Which pressure gives Y2TaNbO8 (P2) a lattice parameter a of 5.12 Å, within 0.01 Å? We find out by calculation with PBE in SIESTA. Only the settings 0, 4, 8 and 12 GPa are open to us.

The first run, at 0 GPa, gives 5.15 Å. At this point the value is too high. A known fact helps here: pressure usually shortens the lattice parameters. It points the search toward 8 GPa. The value for 8 GPa is 5.08 Å. By a linear estimate, the target lies at about 3.4 GPa. The nearest setting available is 4 GPa, which yields 5.11 Å. That result is close enough to the target of 5.12 Å. The search stops here.